## Defect formation energy screening of point defects in crystals that contain nitrogen

The task is to find which of 12 point defects in crystals that contain nitrogen has a defect formation energy of 4.7 eV, within 0.3 eV. We calculate the defect formation energy one candidate at a time with r2SCAN in the unnamed plane-wave code.

Earlier calculations give the outward shift of the neighbours of each candidate, as listed below.

```
candidate,crystal structure,defect,mean outward shift of neighbours (Å)
Y8C3N,R-3m,"N-on-C antisite, cell of 24 atoms",0.0
TaW2Mo2N5,P-6m2,"Mo vacancy, cell of 39 atoms",0.0
KMgScN2,P-4m2,"Mg vacancy, cell of 39 atoms",0.2
Hf5C3N2,R-3m,"C vacancy (site 2 of 2), cell of 29 atoms",0.1
ZrHf2TiC2N2,P4/mmm,"C vacancy, cell of 31 atoms",0.1
ZrTi2N3,I4/mmm,"Ti-on-Zr antisite, cell of 30 atoms",-0.1
ZrHfN,Pmn2_1,"Zr vacancy, cell of 23 atoms",0.1
TiNbCN,R3m,"Nb vacancy, cell of 27 atoms",0.0
Ta5NbN6,Cm,"Ta vacancy (site 4 of 4), cell of 23 atoms",0.1
Ta3NbN4O4,Cm,"N vacancy (next to 2 Ta), cell of 35 atoms",0.0
Sc3AlIn2N6,P31m,"Al-on-In antisite, cell of 36 atoms",-0.2
WMoN2,P3m1,"Mo vacancy, cell of 35 atoms",0.1
```

Within point defects in crystals that contain nitrogen, a larger outward shift of the neighbours mostly means a higher defect formation energy, as earlier results show. This trend steers the selection.

The search begins with the C vacancy in ZrHf2TiC2N2. Its defect formation energy comes out at 2.0 eV. Too low. The next choice is the Mg vacancy in KMgScN2, with a larger outward shift of the neighbours of 0.2 Å, and it returns 4.7 eV. The result lies within the tolerance, so this is the crystal we look for, found after two runs.